Using VASP with PBEsol, I looked for the pressure at which the mean nearest-neighbour distance of Mg4ZnSnO6 (P2/m) came to 2.124 Å, allowing a deviation of 0.001 Å. I was limited to runs at 0, 2, 4 and 6 GPa, so no intermediate settings were tried.

My first run was at 4 GPa. It gave 2.107 Å.

Since pressure usually brings the atoms closer together and the current value was too low, the next run went to 2 GPa. That run gave 2.115 Å.

A linear estimate from the previous two points gave about −0.2 GPa. I ran the nearest available setting, 0 GPa, which gave 2.124 Å.

That matched the target of 2.124 Å within the tolerance, so I stopped.